## Which of the crystals of space group P4/mmm comes closest to a target net spin moment per atom

The question is which of 15 crystals of space group P4/mmm has a net spin moment per atom of 0.870 μB, within 0.070 μB. The net spin moment per atom is calculated with r2SCAN in VASP, one candidate at a time. Structures came from an earlier relaxation with PBE.

Earlier calculations give the density of states near the Fermi level of every candidate, listed below.

| candidate | DOS within 0.2 eV of the Fermi level (states/eV per atom) |
|---|---|
| RuSnPb2O6 | 0.22 |
| SmTiSO2 | 1.06 |
| Ni3Pd | 1.34 |
| LaCrSO2 | 0.09 |
| MnSn | 0.76 |
| Mn2HgPb | 0.54 |
| NaScFe2O4 | 0.28 |
| TiCrN2 | 0.31 |
| Sr2TiRuO6 | 0.38 |
| Ba2NbFeO6 | 0.14 |
| Ba2VFeO6 | 0.15 |
| MnGa | 0.49 |
| Ba2TaFeO6 | 0.14 |
| AgPtRu4 | 1.18 |
| MnFeNi6 | 0.46 |

The choice is guided by a trend seen in earlier results for crystals of space group P4/mmm: a higher density of states near the Fermi level mostly goes with a larger net spin moment per atom.

I began with Ba2VFeO6 and got a net spin moment per atom of 0.462 μB.

Too low. Moving to a higher density of states near the Fermi level, the next candidate is MnFeNi6 at 0.46 states/eV per atom, giving 1.371 μB.

From a linear estimate, the target should be near a density of states near the Fermi level of 0.29 states/eV per atom. Among the remaining crystals, NaScFe2O4 (0.28 states/eV per atom) is closest and gives 0.872 μB.

It falls within the tolerance, so the crystal has been found.